The maximum zone-centre phonon frequency without LO shift of HfSnO4 (Cmmm) should come to 772.08 cm⁻¹, within 2.00 cm⁻¹. The question is which strain along [100] under uniaxial stress achieves this, and PBEsol calculations in VASP 6.6.1 settle it. Runs were possible at a fixed set of values, namely -2.4, -1.2, 0, +1.2 and +2.4 %.

We start at 0 %. The result is 761.71 cm⁻¹.

The result lies below the target. A second run, at +2.4 %, is needed to find the direction. It yields 743.91 cm⁻¹.

Following a straight line through the last two points leads to about -1.4 %. The nearest setting on offer is -1.2 %, and it yields 773.21 cm⁻¹.

That is within the tolerance, so the search ends here.